Task: find the strain along [100] under uniaxial stress that gave Zr3HfS8 (P1) a band gap of 1.76 eV, to within 0.01 eV. The calculations were done with HSE06@PBE in GPAW 26.7.0. Before these calculations, the crystal structures had been relaxed with PBE. Calculations were limited to the settings -2.4, -1.6, -0.8 and 0 %.

A first run was made at -1.6 %. It gave 1.65 eV. As the first value was too low and its trend unknown, a second run was made at 0 %, which gave 1.76 eV. The value was within the tolerance of the target, which ended the search.